The target is a density of states near the Fermi level of 0.327 states/eV per atom ± 0.030 states/eV per atom. Among 12 crystals that contain niobium, candidates are calculated one by one using PBE (GPAW 26.7.0).

For each candidate, the mean nearest-neighbour distance is available from earlier calculations and is given in the table below.

| candidate | structure | mean nearest-neighbour distance (Å) |
|---|---|---|
| TiNb3Ru4 | Cmmm | 2.6814 |
| HfNbO4 | P-4m2 | 2.0586 |
| TaNbGe2 | P4/mmm | 2.6275 |
| Nb3Sn | Cu3Au type | 2.9819 |
| NbN | P-62m | 2.0856 |
| Nb2SiN | P4/mmm | 2.3980 |
| NbGe2B | R3m | 2.3959 |
| NbAlCoNi | Pmmm | 2.5644 |
| NbAlCoCu | P4mm | 2.5303 |
| NbAu | P4/mmm | 2.7991 |
| NbAlB4 | Pmmm | 1.9620 |
| NbNiWMo | F-43m | 2.7077 |

Candidates are ordered using a trend found earlier for crystals that contain niobium, in which a larger mean nearest-neighbour distance mostly goes with a higher density of states near the Fermi level. Starting with Nb2SiN, the density of states near the Fermi level is 0.618 states/eV per atom. This is above the target, so the next candidate has a smaller mean nearest-neighbour distance: NbN, with a mean nearest-neighbour distance of 2.0856 Å. It gives 0.146 states/eV per atom. The value falls short of the target. NbGe2B, whose mean nearest-neighbour distance is larger at 2.3959 Å, is calculated next. It gives 0.335 states/eV per atom. This crystal meets the criterion. The search ends after three runs.